## Matching a required minimum direct gap within a set of crystals that contain tin

The task was to find which of 11 crystals that contain tin has a minimum direct gap of 1.14 eV, within 0.03 eV. The minimum direct gap was calculated for one candidate at a time with MS2 in GPAW.

From earlier calculations, the volume per atom was available for every candidate:

\begin{tabular}{lr}
\hline
candidate & volume per atom (Å³) \\
\hline
TiNiSn (half-Heusler) & 16.91 \\
SiSn (P6\_3mc) & 27.05 \\
Si5Ge3Sn4 (Cm) & 26.63 \\
NbRhSn (half-Heusler) & 19.28 \\
CdSnS2 (P-4m2) & 29.27 \\
SnC (zinc blende) & 15.96 \\
HfNiSn (half-Heusler) & 18.31 \\
SnPbTe2 (R-3m) & 32.06 \\
Si2GeSn (P-4m2) & 24.13 \\
SnSiO4 (Cmmm) & 9.92 \\
Si5Sn (P3m1) & 22.22 \\
\hline
\end{tabular}

The choice was guided by earlier results for crystals that contain tin, among which a larger volume per atom mostly went with a smaller minimum direct gap.

The first candidate was TiNiSn, with a minimum direct gap of 1.29 eV. Too high. The next candidate, HfNiSn, had a larger volume per atom (18.31 Å³) and gave 1.13 eV. The requirement was met, and no further crystals were examined.